From a set of 14 crystals that contain tin, a crystal with a formation energy of -0.82 eV/atom, allowing a deviation of 0.09 eV/atom, is to be found. Each candidate is calculated individually in SevenNet at the SevenNet-l3i5 level. The mean nearest-neighbour distance of each candidate, known from earlier calculations, is listed below.

| candidate | structure | mean nearest-neighbour distance (Å) |
|---|---|---|
| Zn2SiSnO6 | R3 | 1.89 |
| Sr2Li2AlSn | P6_3mc | 3.12 |
| Hf2SiSnO8 | Pmm2 | 1.80 |
| SnF2 | rutile | 2.38 |
| SrZrSnPbO6 | Pm | 2.17 |
| MgSnO2 | P4_2mc | 2.07 |
| LuPd2Sn | Heusler | 2.91 |
| SnO2 | P6_222 | 1.95 |
| ZrSnTe4 | P-4m2 | 3.05 |
| Sr2HfSnN4 | C2/m | 2.35 |
| HfSnO4 | Cmmm | 2.09 |
| BaSc2SnO6 | R32 | 2.07 |
| Sr2TiSnO6 | P4/mcc | 2.12 |
| Ca3SnO | Pm-3m | 2.63 |

For crystals that contain tin, it is known from earlier results that a larger mean nearest-neighbour distance is mostly accompanied by a higher formation energy. This trend is used to select the next candidate. As the first candidate, Sr2Li2AlSn is calculated, and its formation energy comes out as -0.31 eV/atom. This result is above the target, so a crystal with a smaller mean nearest-neighbour distance is taken next: LuPd2Sn, whose mean nearest-neighbour distance is 2.91 Å. It gives -0.90 eV/atom. This crystal is therefore accepted as the one looked for, and the search is concluded.